## Which of the crystals that contain indium meets a target mean nearest-neighbour distance

Among 12 crystals that contain indium, one with a mean nearest-neighbour distance of 2.5043 Å, within 0.0300 Å, is sought. Each candidate gets a separate rSCAN calculation in VASP 6.6.1. The candidates and their known mean atomic masses:

| candidate | structure | mean atomic mass (u) |
|---|---|---|
| AlInP2 | P3m1 | 51 |
| LiInO | P4/mmm | 46 |
| AlInAs2 | P-4m2 | 73 |
| In3BN4 | P-43m | 51 |
| GaInBi2O6 | P-6m2 | 70 |
| YIn2N3 | P-3m1 | 60 |
| InSb | zinc blende | 118 |
| GaIn2Sb2P | P3m1 | 96 |
| AlIn3 | Cu3Au type | 93 |
| ScGaInN3 | P3m1 | 45 |
| ScInO3 | R3c | 42 |
| GaInSb2 | P-4m2 | 107 |

Within crystals that contain indium, earlier results indicate that the mean nearest-neighbour distance is mostly larger where the mean atomic mass is higher. This guides which candidate comes next.

The first candidate is LiInO, with a mean nearest-neighbour distance of 2.1518 Å. Below the target. Next is GaInBi2O6, whose mean atomic mass is higher at 70 u, giving 2.0910 Å. The result for GaInBi2O6 moved away from the target, against the rule of thumb, so the mean atomic mass is not all that counts. The search goes on. A higher mean atomic mass should raise the result, so GaIn2Sb2P (96 u) follows and gives 2.6212 Å. The last two results, joined by a straight line, place the target at a mean atomic mass of about 90 u. AlIn3, at 93 u, is nearest and gives 3.2429 Å. Against the rule of thumb, AlIn3 lands further from the target. The mean atomic mass alone does not decide the outcome, and the search continues. Since the result lies above the target, AlInAs2 comes next, with a lower mean atomic mass of 73 u. Its value is 2.5139 Å. This crystal fits the target, and no further candidates are needed.